### Screening of crystals of space group Ibam for a target minimum direct gap

Using VASP and mBJ, the minimum direct gap of 10 crystals of space group Ibam is calculated one candidate at a time until a value of 0.76 eV within 0.10 eV is found. The geometries used here were obtained from an earlier relaxation with PBEsol.

The mean atomic mass is already known for each candidate and is listed below.

```
candidate  mean atomic mass (u)
NaAg3S2                   68.45
Na2CdSe2                  63.27
Na2CaSe2                  48.80
CuAg3S2                   75.21
Ba2ZnSb2                 116.71
Na2ZnSe2                  53.86
Na2MgSe2                  45.65
InAg3S2                   83.76
LiAg3S2                   65.78
Ag3AuS2                   97.45
```

Earlier results for crystals of space group Ibam show that those with a higher mean atomic mass mostly have a smaller minimum direct gap. For crystals of space group Ibam, this is used to guide the choice.

A value of 3.99 eV is calculated for the first candidate, Na2MgSe2.

A higher mean atomic mass is sought because the last value is too high. The candidate Ag3AuS2 (97.45 u) is taken and gives 0.76 eV.

This crystal is therefore the one sought, and the search ends after two runs.